We wish to determine the biaxial strain in the (0001) plane for which Hf4Se7S (P3m1) has a density of 7.312 g/cm³, allowing a tolerance of 0.020 g/cm³. Each trial is a calculation with rev-vdW-DF2, carried out in Quantum ESPRESSO. Runs may be carried out at -1, 0, +1 and +2 %, and at no other settings.

Starting at 0 %, we obtain 7.257 g/cm³.
As the value found so far is too low and stretching a crystal usually lowers its density, the search continues with -1 %. The result at this setting is 7.373 g/cm³.
We conclude that the target of 7.312 g/cm³ cannot be met with the available settings. It falls between the results for -1 % and 0 %, neighbours in the list, and both miss the tolerance. The closest result, 7.257 g/cm³, belongs to 0 %. A linear fit between the two points reaches the target at about -0.5 %.